# Which of the crystals that contain antimony has the band gap I want?

Using r2SCAN in VASP, I searched 13 crystals that contain antimony for a band gap of 1.323 eV, within 0.070 eV, one calculation at a time. I used crystal structures that had already been relaxed with LDA.

Here is the mean atomic mass of each candidate, known in advance:

```json
[
  {"candidate": "In3SbAsP", "structure": "Imm2", "mean atomic mass (u)": 95},
  {"candidate": "Ga3B3Sb5As", "structure": "Cm", "mean atomic mass (u)": 77},
  {"candidate": "SrMn2BiSb", "structure": "P3m1", "mean atomic mass (u)": 106},
  {"candidate": "AlSb", "structure": "zinc blende", "mean atomic mass (u)": 74},
  {"candidate": "Sb4Te5Se", "structure": "C2/m", "mean atomic mass (u)": 120},
  {"candidate": "ZnPtSb2", "structure": "P-3m1", "mean atomic mass (u)": 126},
  {"candidate": "Zn4Si3GeSb8", "structure": "P-4", "mean atomic mass (u)": 87},
  {"candidate": "Ru2SbS", "structure": "Pmm2", "mean atomic mass (u)": 89},
  {"candidate": "Ca2TaSbO6", "structure": "I4/m", "mean atomic mass (u)": 48},
  {"candidate": "Al2SbP", "structure": "Cm", "mean atomic mass (u)": 52},
  {"candidate": "WSb2O6", "structure": "Aea2", "mean atomic mass (u)": 58},
  {"candidate": "Al4Sb2AsP", "structure": "Ama2", "mean atomic mass (u)": 57},
  {"candidate": "Na3TaSb2O9", "structure": "P-3m1", "mean atomic mass (u)": 42}
]
```

Earlier results for crystals that contain antimony show that those with a higher mean atomic mass mostly have a smaller band gap, and I used this to guide my choice.

I started with SrMn2BiSb, which gives 0.000 eV. The value is too low, so the next candidate has a lower mean atomic mass: WSb2O6, at 58 u, giving 1.307 eV. So this is the crystal the search was meant to find.